We want the mean nearest-neighbour distance of In4As3P (R3m) to come to 2.6202 Å, give or take 0.0008 Å, by changing the biaxial strain in the (0001) plane. Each run is a calculation with PBEsol in VASP. Only the following settings are available for runs: 0, +1.5, +3 and +4.5 %.

A first calculation at 0 % yields 2.6014 Å.

At this stage the value is too low. Physics helps with the next step: stretching a crystal usually moves its atoms apart. We therefore choose +3 %, which gives 2.6202 Å. Since this is within the tolerance, the search is finished after two runs.